For MgO (wurtzite), runs with r2SCAN in VASP were used to locate the thickness of a film with (11-20) faces that gives a band gap of 3.378 eV ± 0.020 eV. Calculations are available only at the following settings: 5, 6.6, 8.3 and 9.9 Å.

A first calculation at 8.3 Å gives 3.708 eV.

This is above the target. Since one run does not show which direction to take, a second run is made at 5 Å, giving 3.375 eV.

As the result falls within the tolerance, the search is complete.